Target: a minimum direct gap of 0.518 eV, within 0.100 eV. Candidates: 14 crystals of four elements. Method: PBE in Quantum ESPRESSO, one candidate per run. Values of formation energy for each candidate, from earlier calculations, are listed below.

| candidate | structure | formation energy (eV/atom) |
|---|---|---|
| Na2SnPbI6 | P4/m | −0.87 |
| MgZnCd2Te4 | Cm | −0.55 |
| CaZnRh4O8 | F-43m | −1.13 |
| Al3Ga3As2P4 | Pmm2 | −0.48 |
| La2ScAl3O9 | Cmmm | −3.12 |
| ScGaIn2O6 | P-6m2 | −2.06 |
| Ba2ZnBiSb | Ima2 | −0.83 |
| LaYTa2O8 | P2 | −3.24 |
| Y2Sc3AlN6 | Cm | −1.60 |
| Ca2ZrTiO6 | I4/m | −3.18 |
| Ba2HfTiO6 | Fm-3m | −3.21 |
| Ge3PbSe2S2 | Imm2 | −0.27 |
| Mg8Te3Se4S | P3m1 | −1.11 |
| Li2HgSi2O6 | R-3 | −1.84 |

The selection uses a trend from earlier results for crystals of four elements: where the formation energy is higher, the minimum direct gap is mostly smaller.

Starting with CaZnRh4O8, the result is 0.883 eV. Too high. Moving to a higher formation energy, the next run is Ba2ZnBiSb (formation energy −0.83 eV/atom), with a result of 0.460 eV. The crystal therefore matches the target, and no further candidates are needed.